We look for the strain along [100] under uniaxial stress at which Mn2Ni3Pt3 (P4mm) has a density of 13.30 g/cm³, within 0.01 g/cm³, and run MACE-MPA-0 calculations in MACE to find it. Runs exist only at the following settings: 0, +1, +2 and +3 %.

At 0 %, the first calculation yields 13.38 g/cm³. The current value is too high, and stretching a crystal usually lowers its density. The search therefore continues with +1 %, where it finds 13.34 g/cm³. A straight line through the two latest runs hits the target at roughly +2.0 %. At +2 %, the nearest available setting, the result is 13.30 g/cm³. That matches the target of 13.30 g/cm³ within the tolerance, and the search ends after three runs.